For 13 crystals that contain lithium, LDA calculations in SIESTA determine the bulk modulus one crystal at a time until one matches 136.6 GPa within 4.0 GPa. Earlier calculations supply these values of the volume per atom for the candidates:

| candidate | structure | volume per atom (Å³) |
|---|---|---|
| Li2TaNbO6 | R3 | 10.197 |
| Li2CdSi | Heusler | 14.704 |
| LiAgPtSn | F-43m | 16.023 |
| LiAgCl2 | R-3m | 17.727 |
| LiAlAu2 | Heusler | 14.488 |
| Li2CdPb | Heusler | 18.155 |
| Li3In | Fm-3m | 16.838 |
| Na2Li2SeS | R3m | 20.051 |
| BaLi2S2 | P-3m1 | 21.609 |
| LiGa2Ni | Heusler | 11.971 |
| Li2CdGe | Heusler | 15.193 |
| LiGa2Ru | Heusler | 13.136 |
| Li2CdSn | Heusler | 17.143 |

For crystals that contain lithium, earlier results link a larger volume per atom to a lower bulk modulus in most cases, and the choice of the next candidate follows this trend. First, we calculate BaLi2S2 and obtain 44.4 GPa. That is too low, so the next candidate has a smaller volume per atom: Li2CdSi, at 14.704 Å³. It gives 59.2 GPa. Since the value is too low, we move to a smaller volume per atom and calculate LiGa2Ni (11.971 Å³), which yields 118.0 GPa. A linear estimate from the last two results places the target near a volume per atom of 11.106 Å³. The closest remaining candidate is Li2TaNbO6, at 10.197 Å³, which yields 133.9 GPa. This crystal meets the target, and the search ends.